The pressure at which MgCdSn2O6 (R3) reaches a target lattice parameter a

We look for the pressure that brings the lattice parameter a of MgCdSn2O6 (R3) to 5.4017 Å within 0.0040 Å, using PBE in VASP. Runs are possible at 0, 3, 6 and 9 GPa, and at no other setting.

The first run, at 0 GPa, gives 5.4552 Å. We know that pressure usually shortens the lattice parameters. With the current value too high, this points to 3 GPa, which yields 5.4266 Å.

Through the last two results, a straight line hits the target near 5.6 GPa. At 6 GPa, the nearest setting we can use, we get 5.4013 Å. The search ends at 6 GPa, where the value of 5.4013 Å meets the target, after three runs.

Here are all the runs from the steps above, listed in the order in which they run.

```
pressure (GPa)   a (Å)
0               5.4552
3               5.4266
6               5.4013
```